Thickness of a film with (110) faces as a handle on the maximum atomic spin moment of CoSi (CsCl type)

The goal is a maximum atomic spin moment of 0.69 μB, within 0.02 μB, for CoSi (CsCl type). The setting to adjust is the thickness of a film with (110) faces, and each run uses PBE in GPAW 26.7.0. Runs can only be set up at the following settings: 5.9, 7.9, 9.8 and 11.8 Å.

Starting at 5.9 Å, the result is 0.18 μB. Since the starting setting was an extreme one and its result came out too low, the search can only move in one direction. Trying 7.9 Å gives 0.38 μB. Further along the same way, at 9.8 Å, the result is 0.63 μB. Right direction, but not far enough yet. A run at 11.8 Å gives 0.69 μB. This result lies within the tolerance, and the search ends here.